# Tuning the mean nearest-neighbour distance of BaSr2Nb3O9 (P4/mmm) by biaxial strain in the (001) plane

We look for the biaxial strain in the (001) plane that brings the mean nearest-neighbour distance of BaSr2Nb3O9 (P4/mmm) to 2.1614 Å, to within 0.0010 Å, with PET-MAD-S 1.6 calculations run in UPET. Runs can be done only at -2.25, -1.5, -0.75 and 0 %.

Starting point: 0 %, giving 2.1882 Å.

The current result is too high. Because stretching a crystal usually moves its atoms apart, the step goes to -1.5 %. It gives 2.1717 Å.

The linear estimate from the last two runs is about -2.44 %, so the next run is at -2.25 %, the closest available setting: 2.1616 Å.

That meets the target 2.1614 Å within the tolerance. Search complete after three runs.